The task: find among 10 crystals of space group C2/m one whose mean nearest-neighbour distance is 2.68 Å, within 0.03 Å. I worked through the candidates one at a time with PBE in VASP. For every candidate, the mean atomic mass is already known:

| candidate | mean atomic mass (u) |
|---|---|
| LiTaO3 | 47.2 |
| Li2AgF3 | 29.8 |
| Li2CO3 | 12.3 |
| Ti4Si3Ge | 43.5 |
| Hf3Ti2NbC6 | 66.3 |
| WCO | 70.6 |
| Se | 79.0 |
| CrCoB8 | 19.7 |
| Fe3Pd | 68.5 |
| LuFe2O4 | 50.1 |

To pick the next candidate, I leaned on a pattern seen in earlier results for crystals of space group C2/m: where the mean atomic mass is higher, the mean nearest-neighbour distance is mostly larger as well. First up is Fe3Pd, with a mean nearest-neighbour distance of 2.47 Å. That is too low, so next comes a crystal with a higher mean atomic mass: Se, with 79.0 u. It gives 2.68 Å. That value is what I was looking for, so the search ends with this crystal.